Selecting crystals that contain boron by shear modulus

This entry seeks, among 8 crystals that contain boron, one with a shear modulus of 43.78 GPa, within 7.00 GPa. The shear modulus is calculated for one candidate at a time with PET-OMAD-S in UPET 0.3.1.

Earlier calculations give the formation energy of each candidate, as listed below.

```
candidate  structure  formation energy (eV/atom)
Ga4BAs5          R3m                     -0.1340
Al2BSb2As       P3m1                      0.0631
AlB2SbP2       I-4m2                     -0.0375
GaAg2BSe4        I-4                     -0.2381
HfTiB4          Immm                     -1.0641
Al6GaBP8       P-42m                     -0.4591
TaV2B6          R-3m                     -0.7496
YVB4            Pmmm                     -0.6304
```

Within crystals that contain boron, earlier results link a higher formation energy to a lower shear modulus in most cases, which guides the choice of candidates. A first calculation, for YVB4, yields 146.24 GPa. Since the result exceeds the target, Ga4BAs5 follows, its formation energy being higher at -0.1340 eV/atom. The result is 42.05 GPa. This crystal matches the target of 43.78 GPa and is the one that was looked for. The search ends after two runs.